# Setting the strain normal to the plane of Mn2CoNi (P2/m) through the biaxial strain in the (001) plane

The question here is at which biaxial strain in the (001) plane the strain normal to the plane of Mn2CoNi (P2/m) reaches 0.731 %, within 0.200 %. I answered it with SevenNet-0 calculations in SevenNet 0.13.0. I should say that runs are possible at -2.4, -1.2, +1.2 and +2.4 % and at nothing in between.

The first run, at −2.4 %, gave 1.595 %. Up to now the value is too high. It is known that a crystal that is stretched in a plane usually gets thinner across it. Following that, the search moves on to −1.2 %, where the result is 0.821 %. That meets the target within the tolerance, so there was no need to go further. In all, the search used two runs.